You want to know which of 10 crystals that contain cadmium comes to a band gap of 1.147 eV, give or take 0.070 eV. I work through them one at a time with SCAN in VASP. These values use structures that I first relax with PBEsol. The table below lists the mean atomic mass of each candidate, which is already known.

```
candidate,structure,mean atomic mass (u)
ZnCdSe2,R3m,84
Mg2CdWTe6,Imm2,111
MnCdSeS,Cm,70
Zn2Cd2GeSn3O12,R3,49
VCdO3,P4mm,42
Cd2TeS,R-3m,96
Cd3Pt3Ge2,Pmm2,133
V2Cd2O7,C2/m,40
Cd2FeAgO4,P2/m,57
MnCdS2,Cm,58
```

Among crystals that contain cadmium, a higher mean atomic mass mostly goes with a smaller band gap, according to earlier results. That guides which candidate I try. My first calculation is for Mg2CdWTe6 and gives 0.000 eV. That is too low, so I take a crystal with a lower mean atomic mass next: ZnCdSe2, whose mean atomic mass is 84 u. It gives 1.142 eV. That is within the tolerance, so this is the crystal the search was for.